The question is at which biaxial strain in the (11-20) plane the volume per atom of NaS (P6_3/mmc) reaches 20.7 Å³, within 0.1 Å³. Calculations with PBEsol in VASP 6.6.1 answer it. Only the settings -3, -1.5, 0, +1.5 and +3 % are available for runs.

A first calculation at 0 % yields 21.6 Å³. The result up to now is too high. The relevant fact is that stretching a crystal usually gives it more volume. This points toward -1.5 %. At -1.5 % the value is 21.1 Å³. A linear estimate from the last two runs puts the target near -2.7 %. The run is made at -3 %, the closest setting. The result is 20.7 Å³. The tolerance is met. The search is complete after three runs.